We have 9 crystals that contain oxygen and want the one whose density is 4.7 g/cm³, give or take 0.1 g/cm³. Each candidate is calculated separately with r2SCAN in GPAW 26.7.0.

The table below gives the known mean atomic mass of each candidate.

| candidate | structure | mean atomic mass (u) |
|---|---|---|
| LaVO3 | R-3c | 47.6 |
| SrZr2PbO6 | Amm2 | 57.3 |
| Sc2GeSnO7 | Cm | 35.7 |
| Ca3As2O8 | R-3m | 30.6 |
| CO2 | P6_422 | 14.7 |
| CaMg2CdO4 | Cm | 33.1 |
| SiO2 | P4_2/mnm | 20.0 |
| WO3 | P4/nmm | 58.0 |
| Mg2TiSiO6 | Cm | 22.1 |

For crystals that contain oxygen, previous results suggest that the mean atomic mass and the density tend to rise together. So a candidate with a higher mean atomic mass is likely to have a higher density as well.

Starting with SrZr2PbO6, the result is 6.6 g/cm³. Too high. A lower mean atomic mass should help, so Ca3As2O8 is next, with a mean atomic mass of 30.6 u, and it gives 4.0 g/cm³. The linear estimate through the last two runs is a mean atomic mass near 37.8 u. The best match left is Sc2GeSnO7, with 35.7 u, giving 4.4 g/cm³. We are below the target, so I chose LaVO3, which has a higher mean atomic mass (47.6 u). The calculation gives 6.5 g/cm³. The search stops here with nothing found. Based on the runs so far and the rule used to pick candidates, the mean atomic mass of the crystal we are looking for has to be between 35.7 u and 47.6 u. Of the candidates not yet tried, none lands inside that window. For reference, the best we saw was 4.4 g/cm³ for Sc2GeSnO7.